Which of 10 crystals that contain germanium has a band gap of 1.062 eV, within 0.100 eV? The band gap is calculated with HSE06 in the unnamed code, one candidate at a time.

The following table lists the mean atomic mass of each candidate, which is already known.

| candidate | mean atomic mass (u) |
|---|---|
| Si4GeC3 (P-43m) | 28 |
| CaGeO3 (cubic perovskite) | 32 |
| NiPdGe2 (P2_1/m) | 78 |
| SiGe3C4 (Cm) | 37 |
| Si3GeSn2N8 (Cc) | 36 |
| Si3Ge3N8 (Cc) | 30 |
| SiGe (P6_3mc) | 50 |
| SrGeO3 (cubic perovskite) | 42 |
| SiGe2Sn3N8 (Cm) | 46 |
| Al2Ge3 (Fmmm) | 54 |

For crystals that contain germanium, previous results indicate that the band gap is mostly smaller where the mean atomic mass is higher. Candidates are chosen accordingly.

The search begins with SrGeO3. Its band gap is calculated as 2.082 eV.

This is too high, so a crystal with a higher mean atomic mass is taken next: SiGe, whose mean atomic mass is 50 u. It gives 1.063 eV.

With the target at 1.062 eV, this result is close enough, and the search concludes with this crystal.